TaNb4N5 (R-3m): pressure needed for a given lattice parameter a

Looking for the pressure that gives TaNb4N5 (R-3m) a lattice parameter a of 3.09 Å (within 0.01 Å). Using PBE in VASP 6.6.1. We can compute at 0, 3, 6 and 12 GPa and at no other settings.

First run at 0 GPa: 3.13 Å.
So far the value is too high. We know that pressure usually shortens the lattice parameters. That points to 3 GPa, which gives 3.12 Å.
By a straight line through the last two points, the target lies at about 12.0 GPa. The run at 12 GPa, the closest setting available, gives 3.09 Å.
Close enough to 3.09 Å. Search done after three runs.